The aim here is to find the share of In replaced by Al at which the Young's modulus of In4As3P (Amm2) reaches 71.42 GPa, to within 1.00 GPa. This was done with calculations using SevenNet-l3i5 in SevenNet 0.13.0. Only a fixed set of settings was available for the calculations, namely 0, 25, 50, 75 and 100 %, so the answer has to be one of these.

A first run was made at 100 %, and the result is 85.34 GPa. The first run used the setting at one end of the available range, and the value it gave was too high. This meant that only the settings on one side of it were left to try, so the next run used 50 %, which gave 74.41 GPa. A linear estimate from the last two runs puts the target at roughly 36 %, so the next run was at 25 %, the closest setting available. It gives 70.77 GPa. Since this is within the tolerance, the search stopped at this point, having taken three runs.